The task: find the pressure at which V (bcc) has a mean nearest-neighbour distance of 2.5242 Å, give or take 0.0020 Å. Each trial is a PBEsol calculation run in Quantum ESPRESSO 7.5. Keep in mind that results can be obtained for 0, 2.5, 5, 7.5 and 10 GPa only, so those are the settings we can check.

Our first try is at 2.5 GPa, and it comes out at 2.5523 Å. The value so far is too high. Since pressure usually brings the atoms closer together, the next setting should be 7.5 GPa. It gives 2.5324 Å. The last two runs define a straight line that meets the target at around 9.6 GPa. At 10 GPa, the closest setting, we get 2.5231 Å. The result falls within the tolerance, so the search is finished after three runs.